The task is to find, among 10 crystals of space group Immm that contain oxygen, one with a bulk modulus of 185.7 GPa within 2.0 GPa. Candidates are calculated one by one with PET-OMat-S in UPET 0.3.1.

The table gives the volume per atom of the candidates, known from earlier calculations.

| candidate | volume per atom (Å³) |
|---|---|
| Hf3VO8 | 12.132 |
| MoSn3O8 | 12.438 |
| WSn3O8 | 12.564 |
| Lu2WMoO8 | 12.998 |
| Mg2VO3 | 10.087 |
| SrY2CoO5 | 13.594 |
| Ti2NbVO8 | 11.169 |
| Ti3NbO8 | 11.123 |
| V2MoSnO8 | 11.291 |
| Si3SnO8 | 9.170 |

Among crystals of space group Immm that contain oxygen, a larger volume per atom has mostly gone with a lower bulk modulus in earlier results, and the search uses this as a guide. The calculation for Lu2WMoO8 comes first and yields 177.9 GPa. Too low, so the search moves to a smaller volume per atom. The choice is WSn3O8, with 12.564 Å³, which gives 184.3 GPa. Its result meets the target of 185.7 GPa within the tolerance, and the search among the crystals ends.